At which biaxial strain in the (110) plane does the volume per atom of CdNi2O4 (spinel) reach 10.77 Å³, within 0.01 Å³? This is answered with PBEsol calculations in VASP. The accessible settings are limited to -1.5, -0.75, 0, +0.75 and +1.5 %, and no intermediate values can be run.

A first run at −0.75 % yields 10.71 Å³. Physically, stretching a crystal usually gives it more volume. The value so far being too low, the next run uses +0.75 % and produces 10.84 Å³. Drawing a straight line through the last two results points to about −0.06 %. At 0 %, the nearest setting available, the result is 10.77 Å³. This meets the target of 10.77 Å³ within the tolerance, and no further runs are needed after three runs.